**Matching a target mean nearest-neighbour distance within crystals of space group Cmmm**

Find one of 13 crystals of space group Cmmm whose mean nearest-neighbour distance is 2.31 Å, within 0.03 Å. You compute the candidates one after another using PET-OMat-S in UPET.

The mean atomic mass is known for all candidates and appears in the following table.

| candidate | mean atomic mass (u) |
|---|---|
| Al6CoIr5 | 98.49 |
| Ta2NiO6 | 57.40 |
| Nb3WO8 | 49.21 |
| CaCd2S3 | 60.18 |
| Co2NiSi6 | 38.34 |
| Hf3VO8 | 59.53 |
| MnFe2Co3 | 57.24 |
| Al6CoRh2Ru3 | 60.82 |
| TiMnO4 | 27.80 |
| NbWMo2 | 117.16 |
| Mn3Co2NiGe6 | 64.76 |
| HfTi2Si3 | 59.75 |
| TaVSe4 | 91.30 |

Earlier results for crystals of space group Cmmm show that a higher mean atomic mass mostly goes with a larger mean nearest-neighbour distance. We use this to choose the next candidate.

First you compute Al6CoRh2Ru3 and get 2.56 Å. Too high, so you choose Co2NiSi6, whose mean atomic mass is lower at 38.34 u. The calculation gives 2.31 Å. The value is close enough to 2.31 Å, so this crystal is the answer.